Our goal is a band gap of 2.835 eV, within 0.100 eV, and the candidates are 9 crystals that contain cadmium. Each is calculated separately with vdW-DF-cx using SIESTA 5.4.2. The structures used here were not relaxed with the same method but had been relaxed beforehand with PBEsol.

The mean atomic mass is already known for every candidate, and the table below lists it.

```
candidate	structure	mean atomic mass (u)
Cs2MgCdBr6	P-3m1	88
Mg2Zn3CdO6	Cm	38
Cd3SnSe4	Cmmm	96
Cd4SeS3	Cm	78
Cd4Se3S	Cm	90
CdHg2SnSe4	Pmmm	119
Cd2Cu2Ag2GeSnSe8	C2	87
Cd2SeS	Cm	84
Cd3HgSe4	Cmmm	107
```

Earlier results for crystals that contain cadmium show that those with a higher mean atomic mass mostly have a smaller band gap. This trend guides the choice of which candidate to try next.

The first candidate is Cs2MgCdBr6, and its band gap comes out as 3.432 eV.

Since the value lies above the target, we turn to a crystal with a higher mean atomic mass, namely Cd3SnSe4 with 96 u, and obtain 0.000 eV.

If the last two results are joined by a straight line, the target falls at a mean atomic mass of about 89 u. The nearest candidate still available is Cd4Se3S, at 90 u, with a result of 0.816 eV.

At this point the search comes to an end without finding the crystal it was after. Both the guiding rule and the earlier results indicate a mean atomic mass between 88 u and 90 u, but among the candidates not yet tried there is none whose mean atomic mass lies between these bounds. The closest of the computed values was that of Cs2MgCdBr6, namely 3.432 eV.